Search over 8 crystals of space group P4/mmm for a c-axis product of resistivity and mean free path of 7.14 ×10⁻¹⁶ Ω m², within 0.20 ×10⁻¹⁶ Ω m². One LDA calculation per candidate, run in SIESTA.

Known volumes per atom of the candidates, from earlier calculations:

```json
[
  {"candidate": "PdPt", "volume per atom (Å³)": 14.4},
  {"candidate": "AuPd", "volume per atom (Å³)": 15.3},
  {"candidate": "AuRh", "volume per atom (Å³)": 14.9},
  {"candidate": "IrW", "volume per atom (Å³)": 14.5},
  {"candidate": "ZnPd", "volume per atom (Å³)": 13.2},
  {"candidate": "AgPb", "volume per atom (Å³)": 22.0},
  {"candidate": "RhW", "volume per atom (Å³)": 14.2},
  {"candidate": "AgAu", "volume per atom (Å³)": 16.3}
]
```

In earlier results for crystals of space group P4/mmm, volume per atom and c-axis product of resistivity and mean free path mostly rise together: a larger volume per atom goes with a larger c-axis product of resistivity and mean free path. The next candidate is chosen on that basis. Run 1, RhW: 8.26 ×10⁻¹⁶ Ω m². The result is too high. Moving to a smaller volume per atom, ZnPd at 13.2 Å³ gives 7.07 ×10⁻¹⁶ Ω m². That is within the tolerance around the target of 7.14 ×10⁻¹⁶ Ω m², so this crystal is the answer. The search took two runs.